Protocol: selecting one of the crystals of space group R3m by its band gap

Aim: a crystal among 14 crystals of space group R3m with a band gap of 0.59 eV, within 0.08 eV. Method: LDA in FLEUR MaX-R8.1, one candidate at a time. The crystal structures were relaxed beforehand with PBEsol.

The mean atomic mass is already known for each candidate:

\begin{tabular}{lr}
\hline
candidate & mean atomic mass (u) \\
\hline
Zn4CdSe5 & 76.9 \\
BaSrTi2O6 & 41.7 \\
LiPdPt3 & 139.7 \\
In2CoNiBi2 & 127.5 \\
InGaZnO4 & 44.8 \\
In2SbP & 95.6 \\
InCuO3 & 45.3 \\
LiCoSeO & 40.2 \\
AlIn3P4 & 61.9 \\
ZnAlInO4 & 38.7 \\
Sc2O3 & 27.6 \\
Bi3Sb & 187.2 \\
Zn4PbSe5 & 86.4 \\
AlInP2 & 50.9 \\
\hline
\end{tabular}

In earlier results for crystals of space group R3m, the ones with a higher mean atomic mass have mostly shown a smaller band gap. This guides which candidate I try next. Run 1: ZnAlInO4, with a band gap of 1.85 eV. Too high. The next candidate has a higher mean atomic mass: In2SbP (95.6 u). The result is 0.00 eV. Linear estimate from the last two results: the target at a mean atomic mass near 77.5 u. The closest remaining candidate is Zn4CdSe5, with 76.9 u, and it yields 0.65 eV. With this crystal the target is met, and I end the search after three runs.